### Al2O3 (R-3c): setting the formation energy by varying the share of Al replaced by Ga

For Al2O3 (R-3c), the share of Al replaced by Ga is sought at which the formation energy comes to -2.4032 eV/atom (within 0.0600 eV/atom). Calculations with r2SCAN in VASP 6.6.1 were used for this. The available settings are limited to 0, 25, 50, 75 and 100 %.

At 25 %, a value of -3.0490 eV/atom is obtained. The value is below the target. Since a single run does not show which way to go, a second one was made at 0 %, giving -3.3744 eV/atom. A linear estimate from the last two runs puts the target at about 75 %. The closest setting available, 75 %, was used and gives -2.4110 eV/atom. That lies within the tolerance, and no further runs were needed.